The question is which biaxial strain in the (100) plane gives Cd4HgSe5 (I-4m2) a minimum direct gap of 0.389 eV, within 0.010 eV. It is answered by calculations with r2SCAN, carried out in VASP. Calculations are available only at the following settings: 0, +1, +2 and +3 %.

Starting at 0 %, the result is 0.623 eV.
With the first value too high at an end of the available range, all remaining settings lie on one side of it. Next comes +2 %, at which the result is 0.469 eV.
A linear estimate from the last two runs puts the target at about +3.0 %. The closest setting available is +3 %, and it gives 0.388 eV.
This value is acceptable, being within the tolerance, and the search concludes with three runs in all.